Using PET-OMat-S in UPET, we look for the share of Sn replaced by Ge at which the Poisson's ratio of ScAuSn (half-Heusler) equals 0.3249 to within 0.0020. The choice is limited to 0, 25, 50, 75 and 100 %. Runs at other settings are not possible.

The first run, at 25 %, gives 0.3047.
The value is below the target. With only one point we cannot tell the direction, so we try 0 % next and get 0.3014.
The last step went the wrong way, so we try 50 %, on the other side. It gives 0.3100.
We need to go further in the same direction, and 75 % gives 0.3254.
Since this is within the tolerance, we stop here.